Solution: choosing among crystals that contain oxygen by effective hole mass

Out of 9 crystals that contain oxygen, we want the one with an effective hole mass of 1.42 mₑ, within 0.04 mₑ. Calculations use PBE+U in VASP 6.6.1 and treat one candidate at a time. We did not relax the structures again, since they had already been relaxed with PBE. Earlier calculations give the minimum direct gap of each candidate, as listed in the table below.

\begin{tabular}{lrr}
\hline
candidate & structure & minimum direct gap (eV) \\
\hline
ScCoO3 & R-3c & 1.534 \\
Ba3HfTi2O9 & P4mm & 2.445 \\
GeSn3O8 & Pmmm & 0.542 \\
La2ScAlO6 & P4/mmm & 2.942 \\
Mg3Zn2O5 & R-3m & 2.849 \\
Ta3SbO10 & Pmm2 & 1.617 \\
SrAl2SnO6 & Imm2 & 1.276 \\
Ti2N2O & Cc & 1.753 \\
ScAlO3 & R-3c & 3.943 \\
\hline
\end{tabular}

What we know from crystals that contain oxygen is that a larger minimum direct gap tends to come with a smaller effective hole mass. The choice of candidates follows from this.

The first candidate is ScCoO3, and its effective hole mass comes out as 1.87 mₑ. The value exceeds the target, so Mg3Zn2O5, with a larger minimum direct gap of 2.849 eV, comes next and gives 1.33 mₑ. The linear estimate through the last two points is a minimum direct gap of about 2.630 eV. We calculate Ba3HfTi2O9, whose minimum direct gap of 2.445 eV is closest, and get 1.41 mₑ. This crystal matches the target of 1.42 mₑ, and the search ends after three runs.